Search for a formation energy target among crystals of four elements

Problem: which of 9 crystals of four elements has a formation energy of -3.17 eV/atom within 0.10 eV/atom? The formation energy is calculated one candidate at a time with LDA in SIESTA 5.4.2.

The volume per atom of each candidate is known from earlier calculations and is listed below.

\begin{tabular}{lr}
\hline
candidate & volume per atom (Å³) \\
\hline
Zr2HfAlN (Cmcm) & 16.478 \\
SrHfTi2O6 (P4/mmm) & 11.064 \\
Al3In2AsP4 (R3m) & 22.573 \\
Mo4TeSe6S (Pm) & 19.840 \\
BiSbS2I2 (Pmn2\_1) & 28.023 \\
ZnCdSe2O6 (P2\_1/c) & 11.674 \\
Au8TeSe4S3 (P3m1) & 23.531 \\
Ba2CaMoO6 (Fm-3m) & 14.137 \\
CdGe2SnO7 (C2) & 12.658 \\
\hline
\end{tabular}

The choice is guided by earlier results for crystals of four elements, in which a larger volume per atom was mostly accompanied by a higher formation energy. Au8TeSe4S3 is calculated first. Its formation energy is 0.27 eV/atom. Since the value lies above the target, SrHfTi2O6 is chosen for its smaller volume per atom of 11.064 Å³. It yields -3.27 eV/atom. This is the crystal sought. The search is complete after two runs.